Screening crystals that contain lanthanum for a target formation energy

Which of these 17 crystals that contain lanthanum comes to a formation energy of -3.426 eV/atom within 0.100 eV/atom? Candidates are taken one at a time, with HSE06 calculations in the unnamed code.

For each candidate, the volume per atom from previous calculations is listed below.

| candidate | volume per atom (Å³) |
|---|---|
| La2PO2 (I4/mmm) | 20.82 |
| La2MoO2 (I4/mmm) | 23.55 |
| LaZnAl (P-6m2) | 24.06 |
| La2NiO4 (I4/mmm) | 13.37 |
| Ba2LaTaO6 (Fm-3m) | 16.36 |
| LaZnAuSb2 (P3m1) | 27.92 |
| La3LuAl4O12 (Im-3m) | 10.52 |
| La2NiSe4 (I4/mmm) | 24.79 |
| LaO2 (I4/mmm) | 13.50 |
| LaSc3InN5 (Imm2) | 13.08 |
| La2MnZnO6 (R-3) | 11.75 |
| LaNbS4 (C2/c) | 23.39 |
| La3YO (Pm-3m) | 28.06 |
| LaAlGa (P-6m2) | 24.65 |
| LaYGa2O6 (R32) | 11.36 |
| La2GaAg3O6 (C2/m) | 16.65 |
| LaTaO4 (Cmc2_1) | 13.69 |

Among crystals that contain lanthanum, a larger volume per atom has mostly gone with a higher formation energy in earlier results. The search uses this as a guide. We begin with La2GaAg3O6. Its formation energy is calculated as -1.839 eV/atom. Above target, hence a candidate with a smaller volume per atom: La3LuAl4O12, with 10.52 Å³, giving -3.383 eV/atom. That is the one. Two runs in all.